Here we have 13 crystals with the Heusler structure. We want one whose maximum zone-centre phonon frequency without LO shift is 301 cm⁻¹, give or take 9 cm⁻¹. The runs use MACE-MPA-0 in MACE, one candidate at a time.

We start from the mean atomic mass, which is known for all candidates:

| candidate | mean atomic mass (u) |
|---|---|
| AlCu2Pt | 87.3 |
| Ba2AgSb | 126.1 |
| MnCd2Rh | 95.7 |
| GaCoRe2 | 125.3 |
| MnCo2Ge | 61.4 |
| MnCo2Pb | 95.0 |
| NbAlRu2 | 80.5 |
| NbWMo2 | 117.2 |
| Al2NiW | 74.1 |
| MgNi2Ge | 53.6 |
| Ga2AuPd | 110.7 |
| LiAl2Ni | 29.9 |
| GdLuIn2 | 140.5 |

The mean atomic mass helps us here. In earlier results for crystals with the Heusler structure, crystals with a higher mean atomic mass mostly had a lower maximum zone-centre phonon frequency without LO shift. The first candidate is Ga2AuPd. Its maximum zone-centre phonon frequency without LO shift comes out as 133 cm⁻¹. Too low. We need a lower mean atomic mass, so we take MnCo2Ge (61.4 u). It gives 233 cm⁻¹. This lies below the target. So we move to a lower mean atomic mass. LiAl2Ni has 29.9 u and gives 481 cm⁻¹. Linear estimate puts the mean atomic mass at about 52.8 u, so MgNi2Ge (53.6 u) is next. It gives 299 cm⁻¹. This crystal meets the target of 301 cm⁻¹. The search ends after four runs.